## Solution sheet: Young's modulus of crystals of space group P-62m

Which of 15 crystals of space group P-62m has a Young's modulus of 96.6 GPa, within 20.0 GPa? The Young's modulus is calculated for one candidate at a time, with PBEsol in the unnamed code.

The mean nearest-neighbour distance of every candidate is known from earlier calculations. Here they are.

```
candidate    mean nearest-neighbour distance (Å)
ZrTiGe                                    2.6745
Zr3Ti3SiGe2                               2.6621
HfAgSn                                    2.7935
NbVN2                                     2.1261
ScTi5                                     2.8625
TiVGe                                     2.5341
TiNbSi                                    2.5623
YAgSi                                     2.7465
Ca3Ag3SbP2                                2.7852
TaMo2N3                                   2.1797
TiTaGe                                    2.5867
Pd5Mo                                     2.7195
TiNbGe                                    2.5937
HfTiSi                                    2.6293
Sc3Al3Ga2Pt                               2.6531
```

The rule for crystals of space group P-62m is simple. A larger mean nearest-neighbour distance mostly comes with a lower Young's modulus. So mean nearest-neighbour distance guides the search.

TiNbSi is calculated first. Its Young's modulus is 240.8 GPa. That is too high. So a crystal with a larger mean nearest-neighbour distance is next: Ca3Ag3SbP2, with 2.7852 Å. It gives 101.6 GPa. The result meets 96.6 GPa. This is the crystal we sought, found after two runs.